### Search for a prescribed band gap among crystals that contain gallium

Among 15 crystals that contain gallium, we seek one with a band gap of 1.41 eV ± 0.09 eV, computing candidates in turn with PBE+D3(BJ) using the unnamed code. The volume per atom of each candidate is known from earlier calculations, as listed below.

\begin{tabular}{lrr}
\hline
candidate & structure & volume per atom (Å³) \\
\hline
GaN & zinc blende & 11.52 \\
GaCo & CsCl type & 11.57 \\
GaSb & rock salt & 23.27 \\
Ga2O3 & P-3m1 & 10.71 \\
Ga4Se3S & Pmn2\_1 & 23.82 \\
GaP & wurtzite & 20.18 \\
GaSb & zinc blende & 28.83 \\
InGaZnO4 & R3m & 11.91 \\
Ga3Sb & I4/mmm & 20.87 \\
Ga8Se3S5 & Pm & 22.75 \\
ZnGaSiH & P3m1 & 15.28 \\
Ga8Se5S3 & Pm & 23.47 \\
Ga2O3 & R-3c & 9.89 \\
GaSe & R3m & 24.43 \\
GaS & P6\_3/mmc & 21.56 \\
\hline
\end{tabular}

Earlier results show that crystals that contain gallium with a larger volume per atom mostly have a smaller band gap. The selection follows this trend. The calculation begins with GaSe and yields 0.81 eV. Too low. A smaller volume per atom is needed, so GaP (volume per atom 20.18 Å³) is calculated, giving 1.38 eV. The search stops here: this is the crystal sought.